**Which of the films that contain potassium reaches a wanted ionisation energy**

Which of 13 films that contain potassium has an ionisation energy of 7.1 eV, within 0.2 eV? I calculate the ionisation energy with HSE06@PBE in GPAW, one candidate at a time. The calculations start from structures previously relaxed with PBE.

For each candidate, the band gap is available from earlier calculations:

| candidate | crystal structure | film | band gap (eV) |
|---|---|---|---|
| KAlF4(100) | I-4m2 | 18.3 Å | 8.283 |
| K2PtF6(10-10) | P-3m1 | 10.2 Å | 4.673 |
| K2NaCl3(11-20) | P-3m1 | 8.6 Å | 5.634 |
| K4ZnP2(11-20) | R-3m | 11.3 Å | 1.152 |
| Cs3RbK2Au6Se6(010) | – | 11 Å, K at the surface | 2.392 |
| KI(001) | rock salt | 7.2 Å | 4.869 |
| RbKGeF6(11-20) | P3m1 | 11.7 Å | 7.599 |
| K2PtCl6(111) | Fm-3m | 17.3 Å | 3.281 |
| K2SiF6(110) | Fm-3m | 5.8 Å | 8.795 |
| KCl(110) | CsCl type | 13.6 Å | 5.463 |
| KBiO3(11-20) | R-3c | 6.0 Å | 1.267 |
| K6Au6Ge3Te4Se8(010) | – | 10 Å, Te at the surface | 2.014 |
| KNaY2F8(11-20) | – | 8 Å, Na at the surface | 8.532 |

Earlier results for films that contain potassium show that those with a larger band gap mostly have a higher ionisation energy. I used this to choose among the candidates.

Starting with Cs3RbK2Au6Se6(010), I obtain an ionisation energy of 4.7 eV.

To bring the value up, I pick K2NaCl3(11-20), with a larger band gap (5.634 eV), and get 7.0 eV.

It matches the target of 7.1 eV, so the search ends with this crystal.